We seek, among 12 gallium-doped crystals, a crystal whose maximum gap near the Fermi level equals 1.136 eV to within 0.200 eV, calculating the maximum gap near the Fermi level of each candidate in turn with VASP 6.6.1 using r2SCAN.

For each of the candidates, the change in volume per atom has already been calculated in earlier work, and these values are collected in the table below.

```
candidate   crystal structure                      defect  change in volume (%)
Si3Ge2SnN8                 C2  Ga-doped, cell of 28 atoms                 2.276
AlInAsP                  P3m1  Ga-doped, cell of 36 atoms                -0.097
Sc2AlN3                  Cmcm  Ga-doped, cell of 24 atoms                 0.997
ScAlO3                    R32  Ga-doped, cell of 40 atoms                 0.798
BaSi6N8O                 Imm2  Ga-doped, cell of 32 atoms                 2.135
SiSn              zinc blende  Ga-doped, cell of 32 atoms                -1.482
SiGeO4                   Cmmm  Ga-doped, cell of 24 atoms                 1.247
SiGeSnN4                 Imma  Ga-doped, cell of 28 atoms                 0.575
AgInTe2                 P-4m2  Ga-doped, cell of 32 atoms                -1.294
Pb3Se2S                  Immm  Ga-doped, cell of 30 atoms                -1.943
Si5Ge7                   P3m1  Ga-doped, cell of 36 atoms                 0.322
InAgSe2                 I-42d  Ga-doped, cell of 40 atoms                -1.223
```

Earlier results for gallium-doped crystals point to a common trend: where the change in volume per atom is larger, the maximum gap near the Fermi level is mostly larger as well. This relation guided the choice of candidates.

Beginning with Ga-doped Pb3Se2S, one obtains a maximum gap near the Fermi level of 0.467 eV. Because the last value is too low, Ga-doped SiSn is chosen next for its larger change in volume per atom of -1.482 %, yielding 0.777 eV. A straight line through the last two points indicates a change in volume per atom of about -0.948 %, and Ga-doped InAgSe2, whose change in volume per atom of -1.223 % is the nearest among the rest, returns 0.413 eV. The result for Ga-doped InAgSe2 has moved away from the target, contrary to the rule of thumb, so the change in volume per atom is evidently not all that matters. As the result falls short of the target, the search turns to a crystal with a larger change in volume per atom, namely Ga-doped AlInAsP (-0.097 %), and obtains 1.160 eV. As this result meets the target within the tolerance, this crystal is the one being looked for, and the search was complete after four runs.